**Finding the share of Ga replaced by Al that gives Ga3InSbAs3 (Cm) a chosen density**

We want the density of Ga3InSbAs3 (Cm) at 4.9 g/cm³, within 0.1 g/cm³. Calculations with MACE-MPA-0 in MACE 0.3.16 tell us which share of Ga replaced by Al achieves this. We restrict the search to 0, 33.3, 66.7 and 100 %, since these are the only settings at which a run is possible.

We begin at 66.7 %, which gives 4.6 g/cm³. That is too low, and one run does not show which way to go, so we try 33.3 %. It gives 4.9 g/cm³. After two runs, 33.3 % gives 4.9 g/cm³, which meets the target.